### ZrHf2NbO8 (Pmm2) and its density: a scan of biaxial strain in the (010) plane

This entry records a search for the biaxial strain in the (010) plane that brings the density of ZrHf2NbO8 (Pmm2) to 9.13 g/cm³, with a tolerance of 0.03 g/cm³. Each run uses LDA in GPAW. Calculations are available only at -2.4, -1.2, 0, +1.2 and +2.4 %.

Starting at -1.2 %, the result is 9.00 g/cm³. At this stage the result is too low. It is known that stretching a crystal usually lowers its density, so the search moved to -2.4 %, which gave 9.13 g/cm³. As this is within the tolerance around the target, the search ends.